## Finding a crystal with a target maximum zone-centre phonon frequency without LO shift among crystals of space group Immm

Among 11 crystals of space group Immm, which has a maximum zone-centre phonon frequency without LO shift of 305 cm⁻¹, within 20 cm⁻¹? To find out, we calculated the maximum zone-centre phonon frequency without LO shift of one candidate at a time with PET-OMat-S in UPET. The mean atomic mass of every candidate is known in advance and is listed below.

| candidate | mean atomic mass (u) |
|---|---|
| WB4 | 45.4 |
| Co3Ir2 | 112.2 |
| Ga4Mo | 75.0 |
| NiCuPd2Sn2 | 95.4 |
| MoB4 | 27.8 |
| Sr3As2 | 82.5 |
| Mg3Te2Se | 67.8 |
| Mn2Fe3 | 55.5 |
| Al6Co2Pt | 52.8 |
| GaIn2As2P | 80.0 |
| CrB4 | 19.0 |

The choice is guided by earlier results for crystals of space group Immm: those with a higher mean atomic mass mostly have a lower maximum zone-centre phonon frequency without LO shift.

1. Starting with WB4, we obtain a maximum zone-centre phonon frequency without LO shift of 812 cm⁻¹.
2. The value lies above the target. A crystal with a higher mean atomic mass is therefore next: NiCuPd2Sn2, whose mean atomic mass is 95.4 u. It gives 203 cm⁻¹.
3. A linear estimate from the last two results places the target near a mean atomic mass of 87.0 u. The closest remaining candidate is Sr3As2, at 82.5 u, which gives 152 cm⁻¹.
4. The rule of thumb fails for Sr3As2, whose result lies further from the target. The mean atomic mass alone does not determine the outcome, so we proceed with further candidates. Since the result is too low, we moved to a lower mean atomic mass and calculated Ga4Mo (75.0 u), obtaining 293 cm⁻¹.

With 293 cm⁻¹, the result for Ga4Mo is within the tolerance, and the search ends after four runs.